Which of 9 crystals of two elements has a maximum zone-centre phonon frequency without LO shift of 981.88 cm⁻¹, within 10.00 cm⁻¹? The maximum zone-centre phonon frequency without LO shift is calculated for one candidate at a time with revPBE in SIESTA 5.4.2. Before the search begins, the mean nearest-neighbour distance of each candidate is taken from earlier calculations and listed in the table that follows.

```
candidate	structure	mean nearest-neighbour distance (Å)
HfTa2	cubic Laves	2.95
K3Sb	P6_3/mmc	3.61
IrRu	CsCl type	2.69
WO3	Cmcm	1.82
ScN	rock salt	2.27
ScN	P6_3/mmc	2.16
TiNi	CsCl type	2.62
TiN	rock salt	2.14
InP	wurtzite	2.61
```

Among crystals of two elements, a larger mean nearest-neighbour distance has mostly gone with a lower maximum zone-centre phonon frequency without LO shift in earlier results. This trend guides the choice of candidates. For the first candidate, ScN (rock salt), the calculation gives 276.10 cm⁻¹. Since the value is too low, a candidate with a smaller mean nearest-neighbour distance is chosen next. This is WO3, whose mean nearest-neighbour distance is 1.82 Å, and its result is 976.58 cm⁻¹. That meets the target of 981.88 cm⁻¹ within the tolerance, and the search stops after two runs.